Let us ask at what biaxial strain in the (010) plane the density of Si2GeO6 (C2) equals 2.973 g/cm³, allowing a tolerance of 0.009 g/cm³. The answer comes from calculations with rigid-ion Morse, made in LAMMPS. Only a discrete set of settings can be examined here, namely -1.6, -0.8, 0, +0.8 and +1.6 %.

At 0 %, the starting point, the result is 3.018 g/cm³. The value so far is too high. Since stretching a crystal usually lowers its density, the next setting lies on the side that corrects this, and it is +0.8 %. It gives 2.970 g/cm³. This lies within the tolerance of the target, so the search ends after two runs.